# Screening crystals that contain cadmium by elastic constant C11

The task was to find, among 14 crystals that contain cadmium, one whose elastic constant C11 was 100 GPa within 5 GPa. Candidates were calculated one at a time with PET-OMAD-S in UPET. Earlier calculations had given the volume per atom for every candidate, as listed below.

```
candidate           volume per atom (Å³)
TlCd2AgSe4 (I-42m)                 28.26
Mg3CdSe2S2 (P3m1)                  24.80
CdTiO3 (R-3)                       11.73
Cd3Sb2 (Pn-3m)                     30.03
CdPb3S4 (R-3m)                     24.08
Cd4TeSe3 (P-43m)                   29.60
Cd3HgTe4 (P-4m2)                   34.36
Cd5Se4S (R3m)                      27.43
CaCdC2O6 (R-3)                     11.78
CdSnSb2 (I-42d)                    34.24
CdTe (zinc blende)                 34.27
Cd2HgTe2Se (I-4m2)                 32.24
CdSnN2 (R3m)                       15.70
Cd2AgAu (Heusler)                  18.15
```

Among crystals that contain cadmium, earlier results had shown that the elastic constant C11 was mostly lower where the volume per atom was larger. We used this to pick candidates.

The first candidate was Mg3CdSe2S2, with an elastic constant C11 of 71 GPa. To bring the value up, we picked CdPb3S4, with a smaller volume per atom of 24.08 Å³, and obtained 85 GPa. The result was below the target, so Cd2AgAu came next, at a smaller volume per atom of 18.15 Å³. It gave 102 GPa. It met the target of 100 GPa, so no further crystals were examined.